A wanted density and where to find it among crystals that contain cobalt

Among 12 crystals that contain cobalt, we look for one whose density equals 6.0 g/cm³ to within 0.2 g/cm³. The density is calculated with PW91 in SIESTA, one candidate after another. For each candidate the mean atomic mass is already known, as the following table shows.

| candidate | structure | mean atomic mass (u) |
|---|---|---|
| Co2PdSi6 | Immm | 43.64 |
| FeCo | C2/m | 57.39 |
| Al2CoNi | Pmn2_1 | 42.90 |
| VCo2MoP4 | P-6m2 | 48.58 |
| CoNiSn2 | Pnnm | 88.76 |
| LaNbCoAu | Amm2 | 121.93 |
| TiCo2IrSi4 | Pm | 58.79 |
| Co2RuSi6 | Immm | 43.05 |
| MnCoCu2O4 | I-4m2 | 38.12 |
| Co2NiSi6 | Immm | 38.34 |
| Co3Cu3Sn2 | R-3m | 75.61 |
| TaCo3 | Cu3Au type | 89.44 |

For crystals that contain cobalt, earlier results suggest that the mean atomic mass and the density tend to rise together: a higher mean atomic mass mostly comes with a higher density. This helps us choose among the candidates. The search opens with Co3Cu3Sn2, whose calculated density is 9.0 g/cm³. This is too high, so a crystal with a lower mean atomic mass is chosen next: Co2NiSi6, with a mean atomic mass of 38.34 u. It gives 4.9 g/cm³. A linear estimate from the last two results places the target near a mean atomic mass of 48.34 u. Among those left, VCo2MoP4 comes closest with 48.58 u, and the calculation gives 6.1 g/cm³. Since this is within the tolerance of the target, this crystal is the one we were looking for.